# Finding the biaxial strain in the (001) plane that gives CaMgSi2O6 (C2/c) the wanted density

The task was to determine the biaxial strain in the (001) plane that brings the density of CaMgSi2O6 (C2/c) to 3.333 g/cm³ within 0.010 g/cm³. I used r2SCAN in VASP 6.6.1 for this. The calculations can only be carried out at -2, -1, 0, +1 and +2 %, so the answer is limited to these settings.

The calculation at 0 %, the first of the series, gave 3.273 g/cm³. It is known that stretching a crystal usually lowers its density. As the value was too low, the next run used -2 %, and the result was 3.379 g/cm³.

On a straight line through the two latest runs, the target falls at about -1.1 %. The run at -1 %, the closest available, gave 3.326 g/cm³. With this result the target is met within the tolerance, after three runs.